The question here is which pressure brings the density of Y2TaNbO8 (P2) to 6.753 g/cm³, within 0.020 g/cm³. We answer it with PBE calculations in Quantum ESPRESSO. Results can be obtained for 0, 4, 8 and 12 GPa and nothing in between.

We start at 12 GPa and get 6.892 g/cm³.

With the current value too high, we can use a simple physical fact. Pressure raises the density. Following this, the search moves to 4 GPa and obtains 6.587 g/cm³.

A linear estimate from the last two runs points to about 8.4 GPa. The nearest setting we can use is 8 GPa, and it gives 6.745 g/cm³.

With this result inside the tolerance, the search is complete after three runs.